## Looking through crystals of four elements for the longitudinal speed of sound we are after

The goal is a longitudinal speed of sound of 5.94 km/s, within 0.10 km/s. The candidates are 15 crystals of four elements. We compute them one by one using PET-OMAD-S in UPET. The table below lists the volume per atom for each candidate. These values come from earlier calculations.

```
candidate    structure  volume per atom (Å³)
Li2Ga2SeS3          Cm                20.354
ZrHf2TaN4         R-3m                11.226
AlGaInSb3           P1                30.591
TiTa4NbC6           Cm                10.795
Ta2W2Si5Ge3         Pm                14.430
Ga2In2SbP3        Amm2                24.712
HfNbV2N4         P-6m2                 9.624
LiMgPdSn         F-43m                16.579
AlInSbN           P3m1                21.392
GaInBSb3          P3m1                26.522
Y3Sc2InAs6        P3m1                22.282
LuScPt2Bi2         R3m                23.073
Sn2Pb2Se3S      I4/mmm                26.739
Li4Mg4Bi3As      P-43m                23.961
ZrTa3Nb4N8        P3m1                10.586
```

Earlier results give us a hint for crystals of four elements. Those with a larger volume per atom mostly have a lower longitudinal speed of sound. We let this guide the choice.

1. Take TiTa4NbC6 first. It gives 6.44 km/s.
2. Too high. We move to Ta2W2Si5Ge3, whose volume per atom is larger at 14.430 Å³. That gives 5.91 km/s.

This meets 5.94 km/s within the tolerance. So the search has found its crystal.